Which of the 14 crystals that contain molybdenum has a volume per atom of 16.7 Å³, within 0.5 Å³? To answer this, candidates were calculated one after another with r2SCAN in VASP 6.6.1. The candidates and their known mean atomic masses are listed in the table below.

```
candidate,structure,mean atomic mass (u)
MoP,WC type,63.46
MoTe2,P6_3/mmc,117.05
MoSb,rock salt,108.86
PdMo,R-3m,101.19
Mo3Br,Cu3Au type,91.94
MoS2,R3m,53.36
Mo3Sb,Pmm2,102.40
MoSb,CsCl type,108.86
MoS,rock salt,64.00
MoSi2,I4/mmm,50.71
MoTe2,P-1,117.05
MoS,zinc blende,64.00
Mo2C,Pbcn,67.97
MoTe2,P2_1/m,117.05
```

Among crystals that contain molybdenum, earlier results show that a higher mean atomic mass generally goes with a larger volume per atom. This trend guided the choice of candidates.

MoSb (CsCl type) was calculated first, with a volume per atom of 18.0 Å³.

Since the value was too high, PdMo was calculated next, its mean atomic mass of 101.19 u being lower. The result was 15.1 Å³.

A straight line through the last two results places the target at a mean atomic mass of about 105.42 u. Of the remaining candidates, Mo3Sb (102.40 u) comes closest, and it gave 16.8 Å³.

As the value lies within the tolerance, this is the crystal sought, found after three runs.